Exercise: which of 12 films that contain vanadium has a work function of 4.918 eV, within 0.050 eV? The work function is calculated one candidate at a time with LDA in GPAW. For each candidate, the mean nearest-neighbour distance from earlier calculations is:

\begin{tabular}{lrrr}
\hline
candidate & crystal structure & film & mean nearest-neighbour distance (Å) \\
\hline
Nb2V3Si10(001) & – & 10 Å, Nb at the surface & 2.472 \\
VO2(100) & P4\_2/mnm & 11.3 Å & 1.817 \\
TiVSi4(001) & P2/c & 11.5 Å & 2.432 \\
VReW(001) & – & 13 Å, V at the surface & 2.529 \\
VW3Si3Ge2(100) & – & 12 Å, V at the surface & 2.487 \\
VSi2(001) & – & 10 Å, V at the surface & 2.430 \\
TaVF(010) & Cm & 6.1 Å & 2.084 \\
VBC(11-20) & P-6m2 & 6.9 Å & 1.791 \\
Ta2V3Si10(001) & – & 10 Å, Ta at the surface & 2.468 \\
Hf2V3Si10(001) & – & 10 Å, Hf at the surface & 2.472 \\
V2Mn2O7(010) & C2/m & 12.8 Å & 1.765 \\
V2CO(11-20) & R-3m & 7.3 Å & 1.950 \\
\hline
\end{tabular}

Among films that contain vanadium, a larger mean nearest-neighbour distance mostly goes with a smaller work function, according to earlier results. The search uses this rule. For TaVF(010), the first candidate, the calculation gives 3.907 eV. The result falls short of the target. We therefore choose V2Mn2O7(010), whose mean nearest-neighbour distance is smaller (1.765 Å), and obtain 4.961 eV. This crystal is the one sought, and the search ends.